This study searches 13 crystals that contain lithium for an electronic permittivity of 4.39 within 0.10. Each candidate is evaluated in turn with PBE as implemented in VASP.

Earlier calculations provide the band gap for every candidate, as summarised in the following table.

| candidate | structure | band gap (eV) |
|---|---|---|
| Li8TiO6 | R-3 | 3.3 |
| Li2TaNbO6 | Pmm2 | 1.9 |
| LiPF6 | R-3 | 7.5 |
| SrLi3ScTe4 | P-43m | 2.0 |
| LiScN2O7 | C2 | 2.1 |
| Li4H3ClO3 | P2_1/m | 4.7 |
| NaLiN2O6 | R-3 | 3.0 |
| LiBr | rock salt | 4.9 |
| K2LiAlF6 | Fm-3m | 7.5 |
| LiO | P-62m | 1.8 |
| Ba2LiReO6 | Fm-3m | 1.8 |
| Li2PdO2 | Immm | 1.1 |
| Li8Ge2SO7 | Pm | 2.8 |

Previous results for crystals that contain lithium reveal an inverse correlation: those with a larger band gap mostly exhibit a lower electronic permittivity. This informs the order of evaluation.

The search starts with LiBr, yielding 3.42.

The result is below the target, so Li8TiO6, with a smaller band gap of 3.3 eV, is calculated next and gives 3.76.

Since the result lies below the target, the next candidate should have a smaller band gap. The choice is LiScN2O7 (2.1 eV), giving 4.35.

Agreement with 4.39 is achieved within the tolerance, identifying this crystal as the one sought.